Here is how I looked for the biaxial strain in the (10-10) plane that brings the volume per atom of CdTe (wurtzite) to 35.36 Å³, within 0.05 Å³. All runs used MACE-MPA-0+D3(BJ) in MACE. Runs are possible at -1.6, -0.8, 0, +0.8 and +1.6 % and at no setting in between.

Starting at 0 %, the calculation gave 35.15 Å³. With the current value too low, and given that stretching a crystal usually gives it more volume, the sensible next step was +1.6 %. It produced 35.64 Å³. Going by a straight line through the last two points, about +0.69 % should hit the target. The nearest setting, +0.8 %, gave 35.39 Å³. This lands close enough to the target of 35.36 Å³, and the search ended after three runs.